The shear modulus of crystals of two elements: locating a target value

The task is to find, among 9 crystals of two elements, a crystal whose shear modulus is 34 GPa. A deviation of 1 GPa is allowed. The calculations use PET-OMAD-S in UPET 0.3.1, one crystal after another.

Each candidate's mean nearest-neighbour distance is known from earlier calculations and is shown in the table.

```
candidate	structure	mean nearest-neighbour distance (Å)
MgSc	CsCl type	3.0850
SrLa	P4/mmm	3.7367
Nb3W	Fm-3m	2.8060
Mg5Al3	Amm2	2.9763
NaMg2	Cmcm	3.1845
ZrS2	Fd-3m	2.5484
TiRe	CsCl type	2.6701
CuAu3	Cu3Au type	2.8067
BaS3	P-42_1m	2.3618
```

Earlier results for crystals of two elements show that those with a larger mean nearest-neighbour distance mostly have a lower shear modulus. We use this to choose the next candidate.

First we calculate TiRe. This gives 72 GPa. Too high. We move to a larger mean nearest-neighbour distance and choose SrLa (3.7367 Å). This gives 8 GPa. By a linear estimate, the target needs a mean nearest-neighbour distance of about 3.3034 Å. The nearest crystal left is NaMg2, with 3.1845 Å. Its value is 11 GPa. The value falls short of the target. Next is Nb3W, with a smaller mean nearest-neighbour distance, namely 2.8060 Å. The calculation gives 34 GPa. This matches the target of 34 GPa, so this crystal is the answer.